**Searching among crystals that contain ruthenium for a wanted Sommerfeld coefficient**

I tried to identify which of 9 crystals that contain ruthenium has a Sommerfeld coefficient matching 2.698 mJ/(K²·mol of atoms) within 0.080 mJ/(K²·mol of atoms). For this I ran PBEsol+DMFT calculations in w2dynamics 1.1.5 on the bands of Quantum ESPRESSO 7.5, one candidate at a time. All structures were taken from an earlier relaxation with r2SCAN. DMFT describes the paramagnet at 600 K. For each candidate, the maximum instantaneous d-shell moment is known from earlier calculations, as shown in the following table.

\begin{tabular}{lrr}
\hline
candidate & structure & max. instantaneous moment of a d shell (μB) \\
\hline
IrRu3 & P6\_3/mmc & 1.579 \\
Sr3Ru2O7 & I4/mmm & 1.834 \\
Ta3Ru & Cmcm & 1.519 \\
NiPd2RuSi4 & Pm & 1.416 \\
Ir3Ru & Imm2 & 1.578 \\
Al4CuRu & C2/m & 1.385 \\
Ba2TiRuO6 & P4/mmm & 1.776 \\
Ta2RuW & Heusler & 1.506 \\
Ba3CaRu2S9 & P-3m1 & 1.520 \\
\hline
\end{tabular}

My choice was guided by a trend in earlier results for crystals that contain ruthenium: those with a larger maximum instantaneous d-shell moment mostly also have a larger Sommerfeld coefficient.

The search started with Sr3Ru2O7, whose Sommerfeld coefficient turned out to be 4.925 mJ/(K²·mol of atoms). The value was too high. I therefore picked Ir3Ru, with a smaller maximum instantaneous d-shell moment of 1.578 μB, and got 2.654 mJ/(K²·mol of atoms). That meets the target of 2.698 mJ/(K²·mol of atoms) within the tolerance, so this is the crystal I wanted, found after two runs.